My aim was to find the biaxial strain in the (001) plane for which the density of CaF2 (fluorite) comes to 3.273 g/cm³ with an accuracy of 0.009 g/cm³. I did this with PET-MAD-S 1.6 in UPET. I could only run the calculations at -3, -2, -1 and 0 %.

At 0 %, where I began, the value came out as 3.201 g/cm³. Because stretching a crystal usually lowers its density, and my value was too low, I tried -1 % next and obtained 3.246 g/cm³.

From a linear estimate based on the last two runs, the target should be at about -1.6 %. I ran the closest available setting, -2 %, and got 3.292 g/cm³. I found no setting that works. The neighbouring settings -2 % and -1 % give results on either side of 3.273 g/cm³, yet both are outside the tolerance. Of the two, -2 % comes closest with 3.292 g/cm³, and a linear estimate puts the target at about -1.6 %.